I am searching for the biaxial strain in the (001) plane that brings the volume per atom of SiGeO4 (I4_1md) to 9.019 Å³, within 0.010 Å³. Each run is a rigid-ion Morse calculation in LAMMPS 22 Jul 2025. Runs are possible at -1, -0.5, 0, +0.5 and +1 % and at no other setting.

Starting at 0 %, I get 8.894 Å³.

Result is too low. From physics, stretching a crystal usually gives it more volume. Next I ran +1 %, and it gave 9.012 Å³.

That matches 9.019 Å³ within tolerance. Done.